## Picking one of the crystals that contain cadmium by its band gap

Which crystal should we pick? The candidates are 12 crystals that contain cadmium. The goal is a band gap of 2.7 eV, within 0.1 eV. We compute the band gap of each candidate separately, with PBE in GPAW. The crystal structures were relaxed beforehand, with PBEsol.

Below is the known mean atomic mass of each candidate.

| candidate | mean atomic mass (u) |
|---|---|
| CdSnS2 (R-3m) | 73.8 |
| Cd2SnO4 (Pbam) | 58.2 |
| MgCdGe2P4 (I-4) | 50.7 |
| HfCdO3 (C2/m) | 67.8 |
| CdPbTeS (Pmm2) | 119.8 |
| Li2CdGeO4 (Pmn2_1) | 32.9 |
| Mg3Cd4Te6Se (Cm) | 97.7 |
| ZnCdCu4Si2Se8 (Pm) | 70.0 |
| CdPbTeSe (Amm2) | 131.5 |
| CdSnAs2 (I-42d) | 95.2 |
| MgCdAs2O7 (C2) | 36.2 |
| Zn2CdTe3 (I-4m2) | 104.3 |

Among crystals that contain cadmium, a higher mean atomic mass mostly goes with a smaller band gap. This guides our choice.

Our first calculation is for HfCdO3. It gives 2.5 eV.

With the result below the target, the search moved to Cd2SnO4, whose mean atomic mass is lower at 58.2 u, and obtained 0.5 eV.

Cd2SnO4 did not behave as the rule of thumb predicts. Its result lies further from the target. So more than the mean atomic mass is at play. On to the next step. Since the value is too low, a crystal with a lower mean atomic mass is chosen next. This is Li2CdGeO4, with 32.9 u, and it gives 2.6 eV.

So this is the crystal that matches the target of 2.7 eV. The search ends.